The candidates are 12 point defects in crystals that contain barium. The goal is a maximum gap near the Fermi level of 0.531 eV, within 0.100 eV. Each candidate is calculated separately with PBEsol in CP2K 2026.2.

Earlier calculations give the distance to the site's neighbours for every candidate. They are listed below.

| candidate | crystal structure | defect | mean distance to neighbours (Å) |
|---|---|---|---|
| BaI2 | P-62m | Br-doped, cell of 27 atoms | 3.344 |
| Ba2SiO4 | Pnma | Sn-doped, cell of 28 atoms | 1.964 |
| BaS | I4/mmm | 25% Sb, +1% biaxial strain in the (001) plane | 3.315 |
| BaSrTi2O6 | I4mm | Sb-doped, cell of 30 atoms | 2.025 |
| BaZrS3 | Pnma | 8.33% Cl | 2.648 |
| Ba2NaLiH6 | Fm-3m | Pb-doped, cell of 40 atoms | 2.266 |
| Ba2ZrHfO6 | Fm-3m | 25% V | 2.013 |
| Ba3ZnN2O | P4/mmm | P-doped, cell of 28 atoms | 2.123 |
| BaTe | CsCl type | Br-doped, cell of 32 atoms | 3.699 |
| BaGeB2O6 | R-3 | 25% Al | 1.783 |
| BaCu2O2 | I4_1/amd | 25% H | 1.676 |
| BaAg2S2 | C2/m | 8.33% As, −3% biaxial strain in the (10-10) plane | 2.595 |

For point defects in crystals that contain barium, earlier results show a trend. Where the distance to the site's neighbours is larger, the maximum gap near the Fermi level is mostly smaller. The choice of candidates follows this trend. BaGeB2O6 with 25% Al is calculated first. It gives 2.927 eV. The value is too high. Br-doped BaI2 is calculated next, because its distance to the site's neighbours of 3.344 Å is larger. The result is 2.985 eV. Br-doped BaI2 breaks the expected tendency. Its result is further from the target than before. The distance to the site's neighbours is therefore not the only factor. Since the value is too high, the next crystal needs a larger distance to the site's neighbours. Br-doped BaTe has a distance to the site's neighbours of 3.699 Å. Its calculated value is 0.445 eV. This crystal is the one that was looked for. The search ends here.